### Tuning the density of Na3SbSe4 (I-43m) through the biaxial strain in the (001) plane

The density of Na3SbSe4 (I-43m) is to be brought to 3.82 g/cm³, within 0.01 g/cm³, by choice of the biaxial strain in the (001) plane. Runs at several settings are calculated with SevenNet-0 in SevenNet 0.13.0. The runs are restricted to -2.4, -1.2, 0, +1.2 and +2.4 %.

At 0 %, a value of 3.92 g/cm³ is found in the first run.

Because stretching a crystal usually lowers its density, a value that is too high indicates on which side the next setting should lie. The setting +2.4 % was taken and yielded 3.82 g/cm³. With this, the target of 3.82 g/cm³ is met within the tolerance, and the search is ended.